## In5SbP2N2 (R3m): search over pressure for a target lattice parameter a

Task: find the pressure at which the lattice parameter a of In5SbP2N2 (R3m) reached 3.8592 Å, within 0.0040 Å. Calculations were run with SevenNet-l3i5+D3(BJ) in SevenNet 0.13.0. Runs were possible only at 0, 1, 2, 3 and 4 GPa.

Started at 3 GPa. Result: 3.8769 Å.

Result too high. Because pressure usually shortens the lattice parameters, the search moved to 4 GPa, which returned 3.8572 Å.

That met the target within the tolerance. The search was closed after two runs.